This section identifies which of 11 crystals of space group P3m1 has a shear modulus of 21.49 GPa, within 4.00 GPa. The shear modulus is calculated for one candidate at a time with PET-OMAD-S in UPET 0.3.1. From earlier calculations, the candidates have the following values of mean nearest-neighbour distance.

\begin{tabular}{lr}
\hline
candidate & mean nearest-neighbour distance (Å) \\
\hline
YInN2 & 2.19 \\
HfV5CN5 & 2.05 \\
Be5CdTe3S3 & 2.25 \\
Ta2VMoC2 & 2.11 \\
TaNbN & 2.16 \\
Al2GaIn3Sb6 & 2.72 \\
Cd2Hg2SeS3 & 2.55 \\
HfV2SiC4 & 1.94 \\
VSi3C4 & 1.89 \\
ScAl2Ga3N6 & 1.93 \\
Zn2Cd4TeS5 & 2.45 \\
\hline
\end{tabular}

Earlier results for crystals of space group P3m1 show that those with a larger mean nearest-neighbour distance mostly have a lower shear modulus. This trend guides the choice of candidates.

YInN2 is taken first and gives 34.51 GPa. Since the result is too high, Be5CdTe3S3 is chosen next for its larger mean nearest-neighbour distance (2.25 Å). Its calculation yields 32.21 GPa. Joining the two latest results by a straight line gives a mean nearest-neighbour distance of roughly 2.53 Å for the target. Among those left, Cd2Hg2SeS3 (2.55 Å) is nearest, and its result is 14.60 GPa. Following a straight line through the two most recent results leads to a mean nearest-neighbour distance near 2.43 Å. The next candidate is therefore Zn2Cd4TeS5, at 2.45 Å, giving 18.70 GPa. This crystal thus meets the target of 21.49 GPa within the tolerance and ends the search after four runs.